We are looking for a crystal with a surface energy of 0.74 J/m², give or take 0.09 J/m², among 9 films with (10-10) faces. Each candidate is calculated in turn with PBE, using VASP 6.6.1.

The table below gives the mean nearest-neighbour distance of every candidate, taken from earlier calculations.

```
candidate       crystal structure    film  mean nearest-neighbour distance (Å)
InP(10-10)              NiAs type  13.4 Å                                2.759
CuAuSb2(10-10)              P-3m1  11.3 Å                                2.679
HfGeO4(10-10)              P6_3mc   5.2 Å                                1.784
Zr3CN2(10-10)               P-3m1   5.7 Å                                2.093
NiS(10-10)              NiAs type   9.0 Å                                2.338
TaN(10-10)                  P-62m  16.6 Å                                2.093
AlCu(10-10)                  R-3m   6.4 Å                                2.508
LaZnNi(10-10)               P-62m  18.9 Å                                2.731
InSb(10-10)              wurtzite   8.1 Å                                2.834
```

Previous results suggest that, for films with (10-10) faces, the surface energy is mostly lower where the mean nearest-neighbour distance is larger. Candidates are picked with this in mind.

The first candidate is InSb(10-10), and its surface energy comes out as 0.30 J/m². That is too low, so a crystal with a smaller mean nearest-neighbour distance is next: LaZnNi(10-10), whose mean nearest-neighbour distance is 2.731 Å. It gives 1.13 J/m². By a linear estimate the target sits at a mean nearest-neighbour distance of about 2.779 Å, so the next candidate is InP(10-10), with 2.759 Å, the nearest of those left. Result: 0.57 J/m². Search ended with nothing in range. To reach 0.74 J/m², the crystal would need a mean nearest-neighbour distance somewhere between 2.731 Å and 2.759 Å, judging by the results so far and the rule we have followed. No untried candidate falls there. Best result: 0.57 J/m², for InP(10-10).